The task is to determine the biaxial strain in the (11-20) plane that brings the mean nearest-neighbour distance of LiF (wurtzite) to 1.8978 Å within 0.0009 Å. All runs use WC in GPAW. Calculations can be carried out for -2, -1, 0, +1 and +2 % only, and at no other setting.

At 0 %, the first result is 1.8943 Å. The current value is too low. Since stretching a crystal usually moves its atoms apart, the next run uses +2 %. It gives 1.9028 Å. From a straight line through the two latest results, the target falls at roughly +0.8 %. The closest available setting is +1 %. It yields 1.8982 Å. The run at +1 % gives 1.8982 Å, which meets the target of 1.8978 Å. Total: three runs.